## Mean nearest-neighbour distance of CaTiO3 (cubic perovskite) as a function of biaxial strain in the (001) plane

The aim is to find the biaxial strain in the (001) plane at which the mean nearest-neighbour distance of CaTiO3 (cubic perovskite) equals 2.114 Å to within 0.001 Å. Calculations were performed with PET-OMat-S in UPET. Calculations are available only at -1, 0, +1 and +2 %.

The first run, at 0 %, gives 2.105 Å.

The value obtained so far is too low, and stretching a crystal usually moves its atoms apart. The search therefore moved to +1 %, where the result is 2.110 Å.

A linear estimate based on the last two runs gives about +1.8 %. Of the available settings, +2 % is closest. It yields 2.114 Å.

The deviation from the target of 2.114 Å is within the tolerance, and the search ends after three runs.